The aim is to find, among 12 crystals of space group P2_1, a crystal whose density is 5.6 g/cm³ to within 0.4 g/cm³. Candidates were calculated one after another using PET-OMAD-S in UPET 0.3.1. The known mean atomic masses of the candidates are as follows.

```
candidate,mean atomic mass (u)
WMoGe2,106.26
Co2SiGe,54.65
Pt2Bi3As,182.00
Pt2AsN3,84.52
Mg2SiGeN4,25.67
FePdAs2Se2,78.34
HfSnS4,70.91
Pt2Bi3P,174.68
ZrMoO4,41.86
Pt2Bi3Sb,189.81
HfWO4,71.05
Na3PSe2S2,40.25
```

The selection is guided by earlier results for crystals of space group P2_1: in these, a higher mean atomic mass mostly goes with a higher density.

Starting with Pt2Bi3P, the result is 12.8 g/cm³. To lower the result, a candidate with a lower mean atomic mass is needed. HfSnS4, at 70.91 u, gives 5.6 g/cm³. The result falls within the tolerance, so this crystal is the one that was looked for, and the search ends after two runs.